**Looking for the right electron affinity among films with (110) faces**

We are looking for a crystal with an electron affinity of 3.668 eV, within 0.100 eV, among 16 films with (110) faces. The electron affinity of each candidate is calculated with r2SCAN+D4 in the unnamed plane-wave code, one by one. Previous calculations provide a starting point: the band gap of each candidate, shown here.

| candidate | crystal structure | film | band gap (eV) |
|---|---|---|---|
| MgO(110) | rock salt | 10.5 Å | 2.70 |
| AgGaS2(110) | I-42d | 8.2 Å | 2.20 |
| Mg3ZnO4(110) | P4/mmm | 8.5 Å | 3.05 |
| CdSiBi2(110) | I-42d | 11.5 Å | 0.27 |
| Cs5I2Cl3(110) | – | 14 Å, I at the surface | 3.84 |
| CdTe(110) | zinc blende | 9.4 Å | 1.88 |
| Cu2SiS3(110) | Cmc2_1 | 16.3 Å | 1.51 |
| ZnTe(110) | zinc blende | 6.6 Å | 1.86 |
| Cd2SeS(110) | I-42d | 8.4 Å | 1.94 |
| Ag2O3(110) | Fdd2 | 16.2 Å | 0.27 |
| ThSiO4(110) | I4_1/amd | 10.1 Å | 4.74 |
| MgF2(110) | rutile | 13.1 Å | 6.97 |
| CsCl(110) | – | 14 Å, Cl at the surface | 5.18 |
| BP(110) | zinc blende | 9.6 Å | 0.73 |
| BeTe(110) | zinc blende | 9.9 Å | 1.98 |
| MgZnO2(110) | P4/mmm | 12.7 Å | 1.96 |

Among films with (110) faces, a larger band gap has mostly gone together with a smaller electron affinity in earlier results. That helps decide which candidate to try.

Mg3ZnO4(110) goes first, and its electron affinity comes out at 1.869 eV. The result is below the target, so we turn to a crystal with a smaller band gap, namely BP(110) (0.73 eV), which gives 5.045 eV. A linear estimate from the last two results points to a band gap near 1.74 eV. Of those still untested, ZnTe(110) is closest at 1.86 eV, and it comes out at 3.569 eV. That settles it: this crystal is the one we were after.